**Locating the share of S replaced by Se at which Li2S (antifluorite) reached the desired density**

For Li2S (antifluorite), the aim was to find the share of S replaced by Se at which the density came to 2.396 g/cm³, to within 0.060 g/cm³. This was done by calculations with PBEsol, using VASP. No settings other than 0, 25, 50, 75 and 100 % could be used for the runs.

Starting at 75 %, the calculation gave 2.658 g/cm³. As the result lay above the target and the direction was not yet known, a second run was made at 25 %. This gave 2.038 g/cm³.

By a linear estimate through the last two points, the target lay at about 54 %. At 50 %, the nearest setting that could be used, the result was 2.361 g/cm³. It fell within the tolerance, so the search stopped at this point.

For reference, every run of this search is collected below in chronological order.

```
share replaced (%),density (g/cm³)
75,2.658
25,2.038
50,2.361
```